The task is to find which of 11 crystals of space group R3m has an elastic constant C44 of 37 GPa, to within 1 GPa. Calculations with PET-OMAD-S in UPET give the elastic constant C44 of one candidate at a time.

Earlier calculations supply the mean nearest-neighbour distance for all candidates, and the table below lists them.

| candidate | mean nearest-neighbour distance (Å) |
|---|---|
| In3Au2Sb | 2.8373 |
| ZnSiBiAs | 2.4548 |
| Al4Ga3As2P5 | 2.3777 |
| ZnInPTe | 2.4601 |
| Ta3C2 | 2.1634 |
| Ge4SnPb4C | 2.5775 |
| Zr3Ta2Nb2N7 | 2.2064 |
| MgCd3Te2S2 | 2.5954 |
| PtPbTeSe | 2.7490 |
| Ta3GeSnC3 | 2.1257 |
| SiGePbC | 2.1099 |

The choice follows a trend from earlier results for crystals of space group R3m: those with a larger mean nearest-neighbour distance mostly have a lower elastic constant C44.

A calculation for MgCd3Te2S2, the first candidate, yields 12 GPa. Too low, so we pick a crystal with a smaller mean nearest-neighbour distance. The choice is ZnInPTe, at 2.4601 Å, which gives 21 GPa. A straight line through the last two results puts the target at a mean nearest-neighbour distance of about 2.2196 Å. Of the candidates left, Zr3Ta2Nb2N7 comes nearest with 2.2064 Å, and it gives 191 GPa. The last two results, joined by a straight line, reach the target at a mean nearest-neighbour distance of about 2.4362 Å. Next comes ZnSiBiAs, the closest left at 2.4548 Å, which gives 15 GPa. A linear estimate calls for a mean nearest-neighbour distance of about 2.4238 Å. The nearest candidate still untried is Al4Ga3As2P5, at 2.3777 Å, and its result is 37 GPa. This crystal is the one the search looks for, so the search ends.